## Target Poisson's ratio for ZnTe (zinc blende) and the pressure that gets there

For ZnTe (zinc blende), at which pressure does the Poisson's ratio come to 0.3335 within 0.0020? This is settled by PBEsol calculations in Quantum ESPRESSO. Runs can only be done at 0, 1.5, 3 and 4.5 GPa. Nothing in between is available.

First run at 0 GPa: 0.2991.

As the opening run used the end-most setting and the result was too low, the search can only go one way from here. 1.5 GPa gave 0.3176.

A straight line through the last two runs reaches the target at about 2.8 GPa. The nearest setting available is 3 GPa, which gives 0.3346.

That is within the tolerance of the target, so the search stops here after three runs.